The question is which pressure brings the change in volume per atom of Mo5SiB2 (I4/mcm) to -3.1 %, within 0.2 %. Runs with PBEsol in GPAW are used to find it. Only the settings 5, 10, 15 and 20 GPa are accessible in the calculations.

The search begins at 5 GPa, which gives -1.7 %.

The first run was made at an extreme setting. Its result was too high. This left only the settings on one side as candidates. The next choice was 10 GPa, which gave -3.2 %.

The target was -3.1 %, and this result lies within the tolerance. The search therefore ends.